**Finding the biaxial strain in the (0001) plane that gives Ga5In3Se6S2 (P3m1) a set minimum direct gap**

This section looks at the minimum direct gap of Ga5In3Se6S2 (P3m1). We look for the biaxial strain in the (0001) plane where it equals 0.38 eV, within 0.03 eV. All runs use LDA in CP2K 2026.2. The crystal structures were relaxed with r2SCAN+D3(BJ) before these calculations. The runs are limited to -1, 0, +1 and +2 %.

At +2 %, the first run gives 0.19 eV. The search started at one end of the range, and the result was too low. That leaves only the settings on one side. I chose +1 % for the next run. The result was 0.37 eV. So the target of 0.38 eV is met within the tolerance. It took two runs.